**The pressure that gives In3Cu3Ag4 (Amm2) a chosen lattice parameter a**

The question here is at which pressure the lattice parameter a of In3Cu3Ag4 (Amm2) reaches 4.501 Å, within 0.007 Å. It is answered with PBEsol calculations in SIESTA 5.4.2. For this question the available runs cover 0, 5, 10 and 20 GPa only.

Starting at 0 GPa, the calculation gives 4.632 Å.

Given that pressure usually shortens the lattice parameters, a result that is too high calls for a move toward 10 GPa. The run there gives 4.561 Å.

By a linear estimate from the last two runs, the target should lie near 18.5 GPa. Using the closest available setting, 20 GPa, gives 4.497 Å.

The result lies within the allowed deviation from the target, so the search ends after three runs.

For reference, every run mentioned so far appears below, in the sequence in which it was performed.

| pressure (GPa) | a (Å) |
|---|---|
| 0 | 4.632 |
| 10 | 4.561 |
| 20 | 4.497 |